8 crystals that contain germanium are candidates. Target volume per atom: 18.80 Å³, within 0.50 Å³. Each is calculated in turn with PET-OMat-S in UPET 0.3.1.

The candidates, with mean atomic mass as already known:

| candidate | structure | mean atomic mass (u) |
|---|---|---|
| Ni2Pd2SiGe3 | Pm | 72.0 |
| GeC | Pm | 42.3 |
| GeBiSbTe4 | I-4m2 | 130.5 |
| TiSi4GeN8 | I-4 | 24.6 |
| LaGe2 | CdI2 type | 94.7 |
| Ni3PdSiGe | Pmma | 63.9 |
| Ge7C5 | R3 | 47.4 |
| LaMnCuGe2 | I-4m2 | 80.5 |

The choice is guided by earlier results for crystals that contain germanium: where the mean atomic mass is higher, the volume per atom is mostly larger. Ni2Pd2SiGe3 first: 14.84 Å³. The value lies below the target, and a candidate with a higher mean atomic mass is taken: LaGe2 (94.7 u), which gives 24.43 Å³. The last two results, joined by a straight line, reach the target at a mean atomic mass of approximately 81.4 u. The next candidate is therefore LaMnCuGe2 (80.5 u), giving 18.90 Å³. This is the crystal sought, found after three runs.